The change in volume per atom of point defects in crystals that contain tellurium and the search for a prescribed value

One of 11 point defects in crystals that contain tellurium with a change in volume per atom of 1.9 %, within a tolerance of 0.2 %, is sought. The candidates are calculated in turn with LDA, using CP2K.

Earlier calculations provide the distance to the site's neighbours for every candidate. These values are collected in the following table.

```
candidate	crystal structure	defect	mean distance to neighbours (Å)
Cd3TeS2	Cmc2_1	I-doped, cell of 36 atoms	3.0088
Bi5SbTe3Se3	P3m1	6.67% Co	2.5147
GeTe	R3m	Br-doped, cell of 32 atoms	3.0273
Sn2TeSeS2	P3m1	Sb-doped, −2% biaxial strain in the (0001) plane, cell of 24 atoms	2.9410
GaTe	P6_3/mmc	Cd-doped, cell of 32 atoms	2.6902
Ge2As2Te5	P-3m1	Ga-doped, cell of 36 atoms	2.9100
GeBi2Te2Se2	R3m	I-doped, cell of 28 atoms	3.2494
Sn2TeS	R-3m	Cu-doped, cell of 28 atoms	2.7415
BiSbTeSe2	Cm	P-doped, cell of 30 atoms	2.7096
AlCdBiTe	R3m	Br-doped, cell of 28 atoms	2.8530
Cd3Te2Se	P3m1	P-doped, cell of 36 atoms	2.4962
```

Earlier results for point defects in crystals that contain tellurium show that those with a larger distance to the site's neighbours mostly have a larger change in volume per atom. This is used to guide the choice of candidates. As the first candidate, P-doped Cd3Te2Se is taken. Its change in volume per atom comes out as -0.9 %. To raise the result, a crystal with a larger distance to the site's neighbours is required, and Ga-doped Ge2As2Te5, with 2.9100 Å, is selected. It gives -1.0 %. Against the expectation from the rule of thumb, the value for Ga-doped Ge2As2Te5 lies further from the target. It follows that the distance to the site's neighbours is not all that matters, and further candidates are examined. Since the value falls short of the target, a candidate with a larger distance to the site's neighbours is chosen, namely I-doped GeBi2Te2Se2 (3.2494 Å). The calculation yields 2.0 %. This crystal meets the target of 1.9 % within the tolerance and is thus the one that was sought. The search required three runs.